## Finding the pressure that gives GaInO3 (I4/mcm) a chosen minimum direct gap

To find where the minimum direct gap of GaInO3 (I4/mcm) equals 0.53 eV within 0.01 eV, we vary the pressure and calculate each setting with PBE in VASP 6.6.1. We compute this quantity only at 0, 3, 6, 9 and 12 GPa.

We start at 3 GPa and obtain 0.47 eV. Being too low, this result needs a second run to indicate the direction. At 0 GPa, we obtain 0.41 eV. Drawing a straight line through the two latest results places the target at about 6.0 GPa. At the nearest setting, 6 GPa, we find 0.51 eV. Since the step points in the right direction but is too small, the next run is at 9 GPa. It yields 0.54 eV. With this value inside the tolerance around the target of 0.53 eV, the search concludes. Between the runs, an interpolation gives exactly 0.53 eV at roughly 8.00 GPa.